At which thickness of a film with (110) faces does the electron affinity of CdTe (zinc blende) come to 3.1 eV, within 0.1 eV? We answer this with HSE06@PBE runs in GPAW. We take structures that were relaxed beforehand with PBEsol, not with the method of these calculations. The setup allows runs at 4.6, 6.9, 9.1 and 11.4 Å and at no other settings.

The run at 9.1 Å gives 3.5 eV. The result lies above the target. To find out which way to go, we run at 6.9 Å and get 3.4 eV. The trend is right but the step too small. We push on to 4.6 Å and obtain 3.1 eV. The result falls within the tolerance, and the search ends.